The question here is which share of Cu replaced by V gives Al2Cu (I4/mcm) a lattice parameter a of 5.979 Å, to within 0.003 Å. Calculations with SevenNet-l3i5, run in SevenNet, are used to answer it. We can perform runs at 0, 6.25, 12.5 and 25 %, but at no other settings.

Starting at 0 %, the result is 6.047 Å.

The value obtained at the extreme setting used first is too high. This leaves only the settings on one side to be examined, beginning with 6.25 %, for which the calculation gives 6.040 Å.

The last step was not yet far enough. The next setting, 12.5 %, lies beyond it and gives 6.028 Å.

The direction was right and the step too short, so 25 % is tried next and yields 5.980 Å.

With this the target of 5.979 Å is met within the tolerance, and the search is complete.